## Finding the biaxial strain in the (0001) plane that gives ZrWMo2N4 (P-3m1) a desired volume per atom

This section seeks the biaxial strain in the (0001) plane at which ZrWMo2N4 (P-3m1) attains a volume per atom of 10.977 Å³, to within 0.040 Å³, using PBE as implemented in Quantum ESPRESSO 7.5. Calculations are available only at -2.4, -1.2, 0, +1.2 and +2.4 %, so the answer can be given only in terms of these settings.

A first calculation at 0 % gives a value of 10.607 Å³. The value obtained so far is too low, and since stretching a crystal usually gives it more volume, the next run was placed at +2.4 %, which gave 10.983 Å³. With this value inside the tolerance, the search is complete, having taken two runs in total.